# Finding the pressure that gives GaSbTeS2 (Imm2) a chosen change in volume per atom

My aim was to find the pressure for which the change in volume per atom of GaSbTeS2 (Imm2) comes to -5.092 % with an accuracy of 0.500 %. I did this with r2SCAN in VASP. Only 1, 2, 3 and 4 GPa could be used as settings in my runs.

At 4 GPa, where I began, the value came out as -14.145 %. I began with the extreme setting, but the value it gave was too low. All remaining settings lay on one side of it. With 2 GPa I obtained -8.528 %.

A straight line through the last two runs reaches the target at about 0.8 GPa. The nearest setting I could use was 1 GPa, and it gave -4.812 %. Since this lies within the tolerance, I took it as the final result and stopped.